At which pressure does the lattice parameter a of BaSe (rock salt) equal 6.59 Å, within 0.01 Å? r2SCAN calculations in VASP 6.6.1 are used to answer this. Runs are available at 0, 0.5, 1 and 1.5 GPa and at no intermediate or further settings.

Starting at 1 GPa, the calculated value is 6.62 Å. The result so far is too high. Since pressure usually shortens the lattice parameters, the next run used 1.5 GPa, which gave 6.59 Å. The result is within the tolerance, which ends the search. In total, two runs were needed.